A search for a given elastic constant C44 among crystals that contain tantalum

In this exercise, the elastic constant C44 of 10 crystals that contain tantalum is calculated one at a time with r2SCAN in the unnamed code until one comes within 5.0 GPa of 175.0 GPa. Before starting, look at the formation energy of the candidates, which earlier calculations provide:

```
candidate  structure  formation energy (eV/atom)
Ta2VN3           P-6                     -1.2442
TaWC2         P4/mmm                     -0.2429
Cs2TaNbO6     P4/mmm                     -2.5490
TaNbMo2      Heusler                     -0.1629
Ta2WN3           P-6                     -0.8883
Ta2WN3           R32                     -0.9536
TaVRuW         F-43m                     -0.1656
TaNb2         I4/mmm                     -0.0027
Ta2CuIr       I4/mmm                     -0.2333
ZrTa2SiC4       P3m1                     -0.1407
```

Earlier results for crystals that contain tantalum show that those with a higher formation energy mostly have a lower elastic constant C44, and this guides the choice.

The first candidate is ZrTa2SiC4, with an elastic constant C44 of 48.1 GPa. The result is too low, so the search moves to a lower formation energy. For Ta2VN3, with -1.2442 eV/atom, the value is 177.1 GPa. Since the result lies within the tolerance, the search is over and this crystal is the one sought.